At which pressure does the mean nearest-neighbour distance of DyNbS4 (I-4m2) reach 2.449 Å, within 0.001 Å? Calculations with PBEsol in VASP answer this. Values are available at 0, 1, 2 and 3 GPa. Other settings have no entries.

First run: at 3 GPa, 2.441 Å. The value so far is too low. Since pressure usually brings the atoms closer together, the next run uses 1 GPa. It gives 2.449 Å. This matches the target of 2.449 Å within the tolerance. The search stops after two runs.